### Screening crystals that contain nitrogen by volume per atom

The task is to pick from 13 crystals that contain nitrogen the one whose volume per atom is 12.7 Å³, to within 0.2 Å³. Each candidate in turn is calculated with PBE, using VASP. As a guide, here is the known mean atomic mass of every candidate.

```
candidate  structure  mean atomic mass (u)
MgScC2N2        C2/m                  20.2
TiB2N3          R-3m                  18.6
ZnSn2N3         R-3m                  57.5
RuN              R3m                  57.5
HoMoN2        P4/mmm                  72.2
ScGa2N3       Cmc2_1                  37.7
Ti5N2O3        P-6m2                  31.5
La5N          P6/mmm                 118.1
B3N              R3m                  11.6
Al2N           P-3m1                  22.7
SiBN          P4/mmm                  17.6
Mo3N4          Pm-3m                  49.1
Al3BN2         P-4m2                  20.0
```

A guide for crystals that contain nitrogen: when the mean atomic mass is higher, the volume per atom is mostly larger. Earlier results show this.

TiB2N3 is tried first. Its volume per atom is 9.4 Å³.

That is too low. So we take a crystal with a higher mean atomic mass: ScGa2N3, at 37.7 u. It gives 12.7 Å³.

The target was 12.7 Å³, and this crystal meets it. We stop after two runs.